# The mean nearest-neighbour distance of crystals that contain sulfur: selection of a crystal with the wanted value

Among 11 crystals that contain sulfur, one with a mean nearest-neighbour distance of 2.524 Å within 0.008 Å is searched for. Each candidate is calculated in turn with Stillinger-Weber using LAMMPS 22 Jul 2025. Each candidate is listed below together with its known mean atomic mass.

```json
[
  {"candidate": "Cd3Se2S", "structure": "Cm", "mean atomic mass (u)": 87.87},
  {"candidate": "Hg4TeS3", "structure": "P-43m", "mean atomic mass (u)": 128.27},
  {"candidate": "Zn4Te2SeS", "structure": "Cm", "mean atomic mass (u)": 78.47},
  {"candidate": "Zn3Cd3TeSe3S2", "structure": "P31m", "mean atomic mass (u)": 80.17},
  {"candidate": "Cd2HgS3", "structure": "I-4m2", "mean atomic mass (u)": 86.93},
  {"candidate": "Zn2CdS3", "structure": "Cmc2_1", "mean atomic mass (u)": 56.56},
  {"candidate": "Cd2HgSe2S", "structure": "I-4m2", "mean atomic mass (u)": 102.57},
  {"candidate": "Zn2Cd3TeSeS3", "structure": "P1", "mean atomic mass (u)": 77.07},
  {"candidate": "Hg4TeSeS2", "structure": "Pm", "mean atomic mass (u)": 134.13},
  {"candidate": "Zn2CdS3", "structure": "P6_3mc", "mean atomic mass (u)": 56.56},
  {"candidate": "Cd6Se5S", "structure": "P31m", "mean atomic mass (u)": 91.78}
]
```

Among crystals that contain sulfur, a higher mean atomic mass has mostly been found together with a larger mean nearest-neighbour distance in earlier calculations, and the search is guided accordingly. First, Hg4TeSeS2 is calculated. Its mean nearest-neighbour distance is 2.581 Å. Too high. A lower mean atomic mass is chosen next, that of Hg4TeS3 (128.27 u), which yields 2.579 Å. The result is too high. Cd6Se5S, whose mean atomic mass is lower at 91.78 u, follows and gives 2.583 Å. The result for Cd6Se5S moved away from the target, against the rule of thumb, so the mean atomic mass is not all that counts. The search is continued. Since the value is too high, Zn2Cd3TeSeS3 is calculated next for its lower mean atomic mass of 77.07 u. The result is 2.468 Å. The linear estimate based on the last two results is a mean atomic mass of 84.23 u. Cd2HgS3, with 86.93 u, is the closest candidate left, and 2.529 Å is obtained. The search among the crystals ends here, since this one fulfils the condition.